The volume per atom of Sc3Al3Ga5BN12 (P31m) is to be brought to 10.965 Å³, within 0.020 Å³, by choosing the biaxial strain in the (10-10) plane. Each run is an r2SCAN calculation in VASP 6.6.1. Only -3, -2, -1 and 0 % may be used as settings for the runs.

The first run, at 0 %, gives 11.374 Å³. The current result is too high. Given that stretching a crystal usually gives it more volume, −1 % is the sensible next choice, and it yields 11.232 Å³. A straight line through the last two runs reaches the target at about −2.9 %. The nearest available setting is −3 %, which gives 10.978 Å³. That is close enough to the target, so we stop here.